At which biaxial strain in the (001) plane does the density of BaSrTi2O6 (Amm2) come to 5.594 g/cm³, within 0.020 g/cm³? We answer this with SevenNet-l3i5+D3(BJ) runs in SevenNet. The setup allows runs at -2.4, -1.2, 0, +1.2 and +2.4 % and at no other settings.

We begin with 0 %, which yields 5.512 g/cm³. We know that stretching a crystal usually lowers its density. With the value too low, the next setting is -2.4 %, and it returns 5.692 g/cm³.

From the last two runs a straight line gives roughly -1.1 %. We take -1.2 % as the nearest setting. Result: 5.603 g/cm³. This meets the target of 5.594 g/cm³, so no further runs are needed.